A hunt through films that contain oxygen for a given electron affinity

Which of 13 films that contain oxygen has an electron affinity of 1.4 eV, within 0.2 eV? We calculate the electron affinity of one candidate at a time with PBE0@PBE in GPAW. A prior relaxation with PBEsol fixes the crystal structures used here.

The table below shows the band gap of every candidate, taken from earlier calculations.

| candidate | crystal structure | film | band gap (eV) |
|---|---|---|---|
| SnO2(001) | rutile | 6.4 Å | 3.216 |
| Li4TaAlO6(010) | Amm2 | 10.3 Å | 5.949 |
| Ta2O5(110) | Cmmm | 7.3 Å | 5.310 |
| Zr4HfO10(101) | I4/m | 8.5 Å | 6.515 |
| GeSnO4(001) | P-42_1m | 6.1 Å | 3.770 |
| BeO(11-20) | wurtzite | 13.5 Å | 8.372 |
| Ga2O3(100) | C2/m | 17.9 Å | 4.734 |
| SiGeN2O(010) | Cc | 11.3 Å | 4.648 |
| WPbO4(001) | I4_1/a | 8.9 Å | 4.983 |
| BaSrZr2O6(100) | I-42m | 8.7 Å | 5.984 |
| Si2Ge2AsN3O2(100) | – | 10 Å, As at the surface | 3.058 |
| YNbO4(001) | P2/c | 10.5 Å | 6.252 |
| Mg3Zn2O5(001) | Immm | 7.5 Å | 3.379 |

In earlier results for films that contain oxygen, candidates whose band gap is larger mostly have an electron affinity that is smaller. This guides which one the search tries.

The first candidate is YNbO4(001), and its electron affinity comes out at 2.5 eV.

To bring the value down, we try Zr4HfO10(101), with a band gap of 6.515 eV, which is larger. It returns 1.4 eV.

This is the crystal the search is after, found after two runs.